The question here is which share of Ga replaced by Sc brings the mean nearest-neighbour distance of GaN (wurtzite) to 2.084 Å within 0.020 Å. It is answered with PBEsol calculations in VASP. The choice is limited to 0, 25, 50, 75 and 100 %, because runs were possible only at these settings.

The first run, at 75 %, gives 2.041 Å. This is too low, and one run does not show which way to go, so a second run is made at 50 %. It gives 1.975 Å.

A straight line through the last two runs reaches the target at about 91 %. The nearest available setting is 100 %, which gives 2.134 Å. The target of 2.084 Å lies between the results for 75 % and 100 %, which are neighbours among the available settings. Neither result is within the tolerance, so the search found no matching setting. The nearest is 75 % at 2.041 Å, and linear interpolation puts the target at about 87 %.